## Tuning the mean nearest-neighbour distance of LaYTi2O6 (P4/mmm) by varying the pressure

At which pressure does the mean nearest-neighbour distance of LaYTi2O6 (P4/mmm) come to 2.114 Å, within 0.001 Å? We answered this with MACE-MPA-0 calculations in MACE 0.3.16. Only 0, 3, 6 and 9 GPa are available as settings for the runs.

A first calculation at 0 GPa yields 2.124 Å.

The current result is too high. Because pressure usually brings the atoms closer together, the search moved to 3 GPa, which gave 2.114 Å. This is within the tolerance, and the search ends.